### Locating a target transverse speed of sound among crystals that contain chromium

This search covers 10 crystals that contain chromium, and the aim is a transverse speed of sound of 2.374 km/s within 0.070 km/s. Candidates are calculated one by one with r2SCAN in the unnamed plane-wave code. Known in advance, the mean atomic mass of the candidates is shown below.

| candidate | mean atomic mass (u) |
|---|---|
| ZnCr2O4 (I4_1/amd) | 33.34 |
| Cr2Ga (I4/mmm) | 57.91 |
| CrPdPt3 (Cm) | 148.73 |
| Cr4AlGa (P4/nmm) | 50.78 |
| Cr3Ge2 (P-6m2) | 60.25 |
| V2CrRh5 (Amm2) | 83.55 |
| CrPd3Pt (Cm) | 113.27 |
| CrPt4 (I4/m) | 166.46 |
| CrPd4 (I4/m) | 95.54 |
| CrReO4 (P-43m) | 50.37 |

Earlier results for crystals that contain chromium show that those with a higher mean atomic mass mostly have a lower transverse speed of sound, and this guides the choice.

Starting with Cr2Ga, the calculation gives 3.770 km/s. With the result too high, CrPd3Pt is chosen for its higher mean atomic mass of 113.27 u. It yields 2.046 km/s. According to a straight line through the last two points, a mean atomic mass of about 102.74 u should meet the target. The closest remaining choice, CrPd4 at 95.54 u, gives 2.065 km/s. With the result too low, V2CrRh5 is chosen for its lower mean atomic mass of 83.55 u. It yields 3.329 km/s. After four runs, the screen ends without a match. Going by the results so far and the rule that guided the search, the wanted crystal should have a mean atomic mass between 83.55 u and 95.54 u, yet none of the untried candidates falls in that range. The closest result was that of CrPd4, with 2.065 km/s.